How the share of Bi replaced by Sb sets the mean nearest-neighbour distance of Bi6Te3Se4S2 (P-1)

Our aim is a mean nearest-neighbour distance of 2.8026 Å for Bi6Te3Se4S2 (P-1), within 0.0020 Å, by choosing the share of Bi replaced by Sb. We find the right setting through r2SCAN+D3(BJ) calculations done with VASP 6.6.1. We are restricted here to a fixed set of settings, namely 0, 33.3, 50, 83.3 and 100 %.

We begin at 83.3 %, which gives 2.7802 Å. Since the result is too low and one run does not show which way to move, a second run follows at 50 %. It yields 2.7973 Å. By a linear estimate through the last two runs, the target lies near 40 %. The run at 33.3 %, the nearest available setting, gives 2.8029 Å. Since this falls within the tolerance, the search ends after three runs.